At which biaxial strain in the (0001) plane does the Drude plasma energy of TiB2 (P6/mmm) reach 3.328 eV, within 0.030 eV? Calculations with r2SCAN in the unnamed plane-wave code answer this. Keep in mind that the crystal can be computed at -1, 0, +1 and +2 % only.

Starting at 0 %, we obtain 3.757 eV. The first result exceeds the target. A second point is needed to see the direction, so we calculate at +1 % and get 3.549 eV. The linear estimate from the last two runs is about +2.1 %. The closest setting we can use is +2 %, and there the result is 3.343 eV. Since this value lies within the tolerance, no further run is needed.